**Determination of the strain along [110] under uniaxial stress at which TiCoSb (half-Heusler) attains a prescribed volume per atom**

Calculations with optB88-vdW, performed with VASP 6.6.1, are used to establish at which strain along [110] under uniaxial stress the volume per atom of TiCoSb (half-Heusler) comes to 16.839 Å³ within 0.020 Å³. The settings open to calculation are restricted to -2.4, -1.2, 0, +1.2 and +2.4 %.

A value of 17.003 Å³ results from the first run, at 0 %. The value obtained so far is too high. Since stretching a crystal usually gives it more volume, the next run is made at -1.2 %, which gives 16.919 Å³. A linear estimate from the last two runs places the target at about -2.3 %. The run is therefore made at -2.4 %, the nearest available setting, and yields 16.841 Å³. Since this falls within the tolerance, the search is complete, three runs having been made.